This search looks for the share of Rb replaced by K that gives RbCdCl3 (cubic perovskite) a density of 2.94 g/cm³ ± 0.02 g/cm³. The runs are made with MACE-MPA-0 in MACE 0.3.16. Runs are possible only at 0, 25, 50, 75 and 100 %.

A first calculation at 50 % yields 3.17 g/cm³. This is above the target. To learn which way to go, a second run is made at 75 %. It gives 3.05 g/cm³. A straight line through the last two runs reaches the target near 98 %. The nearest available setting is 100 %, which gives 2.93 g/cm³. This lies within the tolerance. The search ends after three runs.